Screening gallium-doped crystals that contain sulfur for maximum gap near the Fermi level

Which of 10 gallium-doped crystals that contain sulfur has a maximum gap near the Fermi level of 0.399 eV, to within 0.030 eV? The maximum gap near the Fermi level is obtained candidate by candidate from PBE+D3(BJ) calculations in VASP. From earlier calculations, the candidates have the following values of distance to the site's neighbours.

```json
[
  {"candidate": "ZrS2", "crystal structure": "CdI2 type", "defect": "Ga-doped, cell of 27 atoms", "mean distance to neighbours (Å)": 2.499},
  {"candidate": "Mo2SeS3", "crystal structure": "R3m", "defect": "Ga-doped, cell of 24 atoms", "mean distance to neighbours (Å)": 2.454},
  {"candidate": "WMo3S8", "crystal structure": "P-6m2", "defect": "Ga-doped, cell of 48 atoms", "mean distance to neighbours (Å)": 2.429},
  {"candidate": "Sn2SeS3", "crystal structure": "P3m1", "defect": "Ga-doped, cell of 36 atoms", "mean distance to neighbours (Å)": 2.501},
  {"candidate": "Li2AlInS4", "crystal structure": "I-4", "defect": "Ga-doped, cell of 32 atoms", "mean distance to neighbours (Å)": 2.297},
  {"candidate": "Al4Se3S", "crystal structure": "R3m", "defect": "Ga-doped, cell of 32 atoms", "mean distance to neighbours (Å)": 2.485},
  {"candidate": "Sn3Se2S4", "crystal structure": "P-3m1", "defect": "Ga-doped, cell of 36 atoms", "mean distance to neighbours (Å)": 2.518},
  {"candidate": "PtSnS4", "crystal structure": "P2/m", "defect": "Ga-doped, cell of 24 atoms", "mean distance to neighbours (Å)": 2.484},
  {"candidate": "SnS2", "crystal structure": "CdI2 type", "defect": "Ga-doped, cell of 27 atoms", "mean distance to neighbours (Å)": 2.501},
  {"candidate": "PtSnSeS3", "crystal structure": "Pm", "defect": "Ga-doped, cell of 24 atoms", "mean distance to neighbours (Å)": 2.506}
]
```

Earlier calculations on gallium-doped crystals that contain sulfur indicate that distance to the site's neighbours and maximum gap near the Fermi level mostly move in opposite directions: a larger distance to the site's neighbours usually accompanies a smaller maximum gap near the Fermi level. The candidates are chosen accordingly.

Ga-doped Li2AlInS4 is taken first and gives 3.060 eV. This is too high, so a crystal with a larger distance to the site's neighbours is taken next: Ga-doped PtSnSeS3, whose distance to the site's neighbours is 2.506 Å. It gives 0.287 eV. Joining the two latest results by a straight line gives a distance to the site's neighbours of roughly 2.498 Å for the target. Among those left, Ga-doped ZrS2 (2.499 Å) is nearest, and its result is 0.324 eV. A result below the target calls for a crystal with a smaller distance to the site's neighbours. The next candidate, Ga-doped Al4Se3S (2.485 Å), gives 1.141 eV. The search ended without a match. The results so far and the rule that guided the search place the wanted crystal at a distance to the site's neighbours between 2.485 Å and 2.499 Å, but none of the untried candidates lies in that range. The closest result was that of Ga-doped ZrS2, at 0.324 eV.